## A search through crystals that contain selenium for a wanted value of band gap

We look for a crystal with a band gap of 0.967 eV, give or take 0.080 eV, among 14 crystals that contain selenium. The calculations use WC in Elk and are done for one candidate at a time. Before these calculations, the structures were relaxed with a different method, PBEsol. For each candidate, the mean atomic mass is known in advance. It is listed here.

\begin{tabular}{lrr}
\hline
candidate & structure & mean atomic mass (u) \\
\hline
ZnCdTeSe & P3m1 & 96 \\
Y2SeO2 & P-3m1 & 58 \\
ZnSe & wurtzite & 72 \\
Hg4SeS3 & P-43m & 122 \\
MgZnSeS & R3m & 50 \\
MgZnCdSe3 & P3m1 & 73 \\
GaTlTeSe & P4mm & 120 \\
NiTeSe & P3m1 & 88 \\
MgHgSe2 & P-4m2 & 96 \\
Zn2TeSe & P-4m2 & 84 \\
Na2MgSeS & I2\_12\_12\_1 & 36 \\
HgCdSe2 & P-4m2 & 118 \\
Na2Se & antifluorite & 42 \\
SrSe & rock salt & 83 \\
\hline
\end{tabular}

Earlier calculations on crystals that contain selenium show that the band gap mostly decreases as the mean atomic mass increases. This rule, which we apply only to crystals that contain selenium, guides the choice.

For the first candidate, Na2Se, we obtain a band gap of 1.980 eV.

This is too high, so we turn to a crystal with a higher mean atomic mass: MgZnCdSe3, with 73 u. It gives 0.934 eV.

This crystal meets the requirement, and we stop here after two runs.